Out of 8 point defects in crystals that contain phosphorus, one is sought whose substitution energy equals 1.446 eV within 0.040 eV. The substitution energy is computed candidate by candidate with r2SCAN+D4 in the unnamed plane-wave code. The table below lists the change in volume per atom for each candidate. These values come from earlier calculations.

| candidate | crystal structure | defect | change in volume (%) |
|---|---|---|---|
| AlGaInP3 | P3m1 | Cd-doped, +1% biaxial strain in the (0001) plane, cell of 24 atoms | 0.40 |
| Cu3PSe4 | Pmn2_1 | S-doped, cell of 32 atoms | −1.06 |
| Al4SbAs2P | P-42m | N-doped, cell of 64 atoms | −1.97 |
| B3PC6N2 | P1 | S-doped, cell of 48 atoms | 3.19 |
| ZnCdSi2P4 | I-4 | Au-doped, cell of 40 atoms | −0.79 |
| AlInP2 | P-4m2 | Ga-doped, cell of 32 atoms | −0.05 |
| CdP2 | Pna2_1 | Tl-doped, cell of 24 atoms | 1.92 |
| InP | rock salt | Si-doped, cell of 32 atoms | −1.46 |

For point defects in crystals that contain phosphorus, those with a larger change in volume per atom have mostly shown a higher substitution energy in earlier results. The choice of the next candidate follows this pattern.

1. For the first candidate, Au-doped ZnCdSi2P4, the substitution energy is 1.044 eV.
2. The result is below the target. Moving to a larger change in volume per atom leads to Ga-doped AlInP2, whose change in volume per atom is −0.05 %. The calculation gives 0.496 eV.
3. Contrary to the expected trend, Ga-doped AlInP2 takes the value further from the target. This shows that the change in volume per atom is not the only factor. The search continues. Since the result is too low, a candidate with a larger change in volume per atom is chosen. Tl-doped CdP2 has a change in volume per atom of 1.92 % and gives 1.458 eV.

It meets the target of 1.446 eV within the tolerance. The search ends after three runs.